Which of 10 crystals that contain sulfur has a degree of spin polarisation near the Fermi level of 85.5 %, give or take 3.0 %? To answer this, we calculate the degree of spin polarisation near the Fermi level of one candidate after another, using LAK in VASP 6.6.1. Before these calculations, all structures were relaxed with a different method, PBE.

Below you find the mean atomic mass of each candidate, taken as known before the search starts.

```
candidate	structure	mean atomic mass (u)
NaLiMn2S4	Pm	33.51
LaFeSO2	P4/mmm	51.76
PrTiSO2	P4/mmm	50.57
LaVSO2	P4/mmm	50.78
Sr2TiMoS6	I4/m	51.14
MnCuS2	R-3m	45.65
TbS	rock salt	95.50
Sc2MnS4Cl2	I4/mmm	38.22
Ti3Pb3S2O2	C2	86.13
Cr3S4	C2/m	40.60
```

Earlier results for crystals that contain sulfur show that those with a higher mean atomic mass mostly have a lower degree of spin polarisation near the Fermi level, and we use this to guide the choice of candidates.

Our first choice is PrTiSO2. Its degree of spin polarisation near the Fermi level is 68.0 %. That falls short of the target, so we move to Cr3S4, which has a lower mean atomic mass of 40.60 u. The calculation gives 86.4 %. This matches the target of 85.5 %, so the search stops after two runs.